### Finding a chosen formation energy among crystals of three elements

Here the question is which of 11 crystals of three elements gives a formation energy of -2.601 eV/atom. A deviation of 0.100 eV/atom is allowed. The formation energy is calculated candidate by candidate, using MACE-MPA-0 in MACE 0.3.16.

The mean nearest-neighbour distance of every candidate is known from earlier calculations. Here they are.

```json
[
  {"candidate": "Mg2ZnCu3 (R-3m)", "mean nearest-neighbour distance (Å)": 2.65},
  {"candidate": "GdAlO3 (C2/m)", "mean nearest-neighbour distance (Å)": 1.93},
  {"candidate": "Pb2SeS (Pmn2_1)", "mean nearest-neighbour distance (Å)": 2.99},
  {"candidate": "NaH2N (I-4)", "mean nearest-neighbour distance (Å)": 1.40},
  {"candidate": "Ni2CuTe4 (spinel)", "mean nearest-neighbour distance (Å)": 2.57},
  {"candidate": "HfSnO4 (Pmma)", "mean nearest-neighbour distance (Å)": 1.98},
  {"candidate": "Li2LaAl (Heusler)", "mean nearest-neighbour distance (Å)": 3.01},
  {"candidate": "CoIrRu (Imm2)", "mean nearest-neighbour distance (Å)": 2.63},
  {"candidate": "TaNb3N4 (Pm)", "mean nearest-neighbour distance (Å)": 2.04},
  {"candidate": "NiCu2Hg (P4/mmm)", "mean nearest-neighbour distance (Å)": 2.68},
  {"candidate": "TiSi3O8 (C2)", "mean nearest-neighbour distance (Å)": 1.64}
]
```

The choice is guided by earlier results. In crystals of three elements, the mean nearest-neighbour distance and the formation energy mostly rise together. A larger mean nearest-neighbour distance points to a higher formation energy.

The search begins with NiCu2Hg. The formation energy is 0.142 eV/atom. The value is too high. The next crystal, TiSi3O8, has a smaller mean nearest-neighbour distance: 1.64 Å. It gives -3.006 eV/atom. A linear estimate points to a mean nearest-neighbour distance of roughly 1.77 Å. Of the remaining crystals, GdAlO3 is closest, with 1.93 Å. The calculation gives -3.366 eV/atom. GdAlO3 shows the limits of the guide. Its result is further from the target. The mean nearest-neighbour distance does not explain everything. The search goes on. Since the value falls short of the target, we turn to a crystal with a larger mean nearest-neighbour distance, HfSnO4 (1.98 Å). Its result is -2.593 eV/atom. This is the crystal we were looking for.